Search of crystals of two elements for a given mean nearest-neighbour distance

Search across 14 crystals of two elements. Target mean nearest-neighbour distance: 2.5614 Å ± 0.0400 Å. Each candidate is run with PBE in SIESTA.

Candidates with their known mean atomic mass:

```
candidate,mean atomic mass (u)
MoAs (Pnma),85.44
VB (Cmcm),30.88
NiF2 (P4_2/mnm),32.23
Nb3W5 (Im-3m),149.74
GeSn (Pmm2),95.67
W2F5 (P4/mmm),66.10
ScP2 (P6/mmm),35.63
BaS2 (C2/c),67.15
CsN2 (I4/mmm),53.64
Mo2C (Pbcn),67.97
Si3N4 (P6_3/m),20.04
Pt2W (Immm),191.33
Zn3Au (Fm-3m),98.28
Mg3Cd (P6_3/mmc),46.33
```

Among crystals of two elements, earlier results link a higher mean atomic mass to a larger mean nearest-neighbour distance in most cases. The search uses this to pick the next candidate.

First candidate: CsN2. Mean nearest-neighbour distance: 1.8248 Å. The result is below target, so Nb3W5, with a higher mean atomic mass of 149.74 u, is next. It gives 2.7961 Å. This is too high, so a crystal with a lower mean atomic mass comes next: Zn3Au, whose mean atomic mass is 98.28 u. It gives 2.6961 Å. The result is above target, so MoAs, with a lower mean atomic mass of 85.44 u, is next. It gives 2.5648 Å. The result is close enough to 2.5614 Å, so this crystal is the one. Search finished.